A target band gap for W3MoO12 (R-3) and the biaxial strain in the (11-20) plane that yields it

The band gap of W3MoO12 (R-3) depends on the biaxial strain in the (11-20) plane. We look for the biaxial strain in the (11-20) plane that gives 0.440 eV, within 0.005 eV. For this we run PBE calculations in VASP. The calculations can be done only at -1, 0, +1 and +2 %.

The first setting tried is 0 %. It yields 0.401 eV. The result is below the target. We do not yet know the direction. A second run at +1 % gives 0.370 eV. The last two runs give a linear estimate of about -1.3 %. The nearest available setting is -1 %. There we get 0.441 eV. The value lies within the tolerance. We stop after three runs.

Every run from this section appears in the following table. The rows follow the order of the runs.

```
strain (%)  band gap (eV)
0                   0.401
1                   0.370
-1                  0.441
```